The task is to find, among 10 crystals that contain antimony, a crystal with a density of 5.171 g/cm³ within 0.080 g/cm³. We calculate one candidate after another with HSE06, using VASP. For every candidate, the mean atomic mass is already known. The table shows these values.

| candidate | mean atomic mass (u) |
|---|---|
| Ga3InSb4 (P-43m) | 101.38 |
| GaIn6Sb7 (R3) | 115.07 |
| RhIr3Sb4Se4 (R3) | 123.54 |
| Al2InSb3 (I-4m2) | 89.01 |
| GaCdSbSe (R3m) | 95.72 |
| GaHgSbSe (R3m) | 117.76 |
| MgCuSb (half-Heusler) | 69.87 |
| Ga6SbAs4P (P3m1) | 72.56 |
| ZnSiSbAs (C2) | 72.54 |
| Mg2Ge2Sb3As (C2) | 79.26 |

Earlier results for crystals that contain antimony show that those with a higher mean atomic mass mostly have a higher density. I use this to guide the choice.

The search opens with ZnSiSbAs, which gives 4.926 g/cm³. Since the last value is too low, the next candidate is Ga6SbAs4P, with a higher mean atomic mass of 72.56 u. We obtain 5.157 g/cm³. That is close enough to 5.171 g/cm³, and the search ends with this crystal.